The aim is to find the biaxial strain in the (0001) plane at which the density of Ti6Si2B (P-62m) reaches 4.39 g/cm³, within 0.01 g/cm³. Calculations with MACE-MPA-0 in MACE answer this. Each calculation must use one of the settings -0.8, 0, +0.8 and +1.6 %. Settings outside this list are not available.

At 0 %, the result is 4.47 g/cm³. The value obtained so far was too high. It is known that stretching a crystal usually lowers its density. The next run therefore used +0.8 %, on the side this points to. It gave 4.43 g/cm³. The last two runs suggest, by a linear estimate, a setting of about +1.60 %. The closest available one is +1.6 %. It gives 4.40 g/cm³. The result meets the target of 4.39 g/cm³ within the tolerance. No further run is needed, and the search ends after three runs.

All runs are collected in the following table. They appear in the order in which they were carried out.

```
strain (%)  density (g/cm³)
0                      4.47
0.8                    4.43
1.6                    4.40
```